Among 8 crystals of space group R3, we want one with a band gap of 2.865 eV, accepting a deviation of up to 0.100 eV. The candidates are run one by one with PBE+D2 in Quantum ESPRESSO. Before these calculations, the structures had already been relaxed with PBE. The following table lists the mean atomic mass of each candidate, known before the search.

| candidate | mean atomic mass (u) |
|---|---|
| Al2GaInO6 | 33.5 |
| AlGaIn2S6 | 51.9 |
| NaLiNb2O6 | 31.2 |
| KLiNb2O6 | 32.8 |
| AlGaIn2Se6 | 80.0 |
| AlGaIn2O6 | 42.2 |
| ScAlO3 | 24.0 |
| NaLiNb2Se6 | 69.0 |

Within crystals of space group R3, earlier results link a higher mean atomic mass to a smaller band gap in most cases. This relation shapes the choice of candidates.

We started with AlGaIn2S6, which gives 0.744 eV. Too low. We therefore moved to a lower mean atomic mass and took ScAlO3, with 24.0 u. It yields 4.393 eV. The last two results define a straight line that reaches the target at a mean atomic mass of about 35.7 u. Among those left, Al2GaInO6 is closest (33.5 u), and its result is 2.902 eV. This crystal meets the target within the tolerance, so no further candidates were needed after three runs.